Which of 13 crystals that contain oxygen has an electronic permittivity of 3.78, within 0.20? The electronic permittivity is calculated with PBEsol in VASP 6.6.1, one candidate at a time.

The table below lists the candidates together with their minimum direct gap, as obtained in earlier calculations.

```
candidate	structure	minimum direct gap (eV)
Sr2HfO4	I4/mmm	3.7
NaClO4	P4_2/nmc	5.1
RuSO	Pmn2_1	1.4
Ba3ZrHf2O9	P4/mmm	3.5
Y2InCu3O6	C2/m	1.9
K3NaTe2O8	P-3m1	2.5
KNbO3	Amm2	2.8
LaClO	P4/nmm	4.0
HfTi3O8	Immm	2.1
ScAlO3	C2/m	4.4
Zr2HfGeO8	I-4	4.3
YOF	R-3m	4.9
BaSr2Ti3O9	P4/mmm	2.1
```

The choice is guided by earlier results for crystals that contain oxygen, in which the electronic permittivity is mostly lower where the minimum direct gap is larger. The first crystal calculated is LaClO, with an electronic permittivity of 4.47. Since the result is too high, a larger minimum direct gap is required. The candidate Zr2HfGeO8 (4.3 eV) gives 5.12. With Zr2HfGeO8, the distance to the target increases, so the minimum direct gap cannot be the only relevant quantity. The search is carried on. Since the result is too high, a larger minimum direct gap is required. The candidate YOF (4.9 eV) gives 3.48. Too low a value calls for a smaller minimum direct gap, and ScAlO3, with 4.4 eV, is calculated next, yielding 3.81. The search is ended here, since this crystal is the one sought. It was found after four runs.